Adjusting the share of Mg replaced by Cd to set the density of Mg3As2 (Pn-3m)

This section asks which share of Mg replaced by Cd gives Mg3As2 (Pn-3m) a density of 3.547 g/cm³, within 0.100 g/cm³. Each run is a PET-OMat-S calculation in UPET 0.3.1. The choice is restricted to the settings 0, 16.7, 50, 83.3 and 100 %, since runs are possible at these values only.

At 83.3 %, the starting point, the result is 5.502 g/cm³. Since the result is too high and the direction is not yet known, a second run at 100 % is needed. It yields 5.946 g/cm³.

A linear estimate from the last two results puts the target near 10 %. We therefore run at 16.7 %, the closest available setting, and obtain 3.610 g/cm³. That is within the tolerance, so the search stops here.